For CrReS6 (P4/m), the volume per atom depends on the pressure. The aim is a volume per atom of 18.38 Å³, within 0.10 Å³. We calculate it with PBE in CP2K. The choice of setting is limited. A run can be made at 0, 5, 10 and 20 GPa only.

At 10 GPa, the starting point, the value is 18.13 Å³.

So far the result is too low. It is known that pressure lowers the volume per atom. The search therefore moves to 0 GPa. The value there is 19.55 Å³.

Between 0 GPa and 10 GPa the value must pass the target. The setting 5 GPa lies in that interval. It gives 18.76 Å³.

The target of 18.38 Å³ falls between the results of 5 GPa and 10 GPa, which are adjacent settings. Both miss the tolerance. We therefore report 10 GPa as the closest, with 18.13 Å³. A linear estimate gives about 8.0 GPa for the target.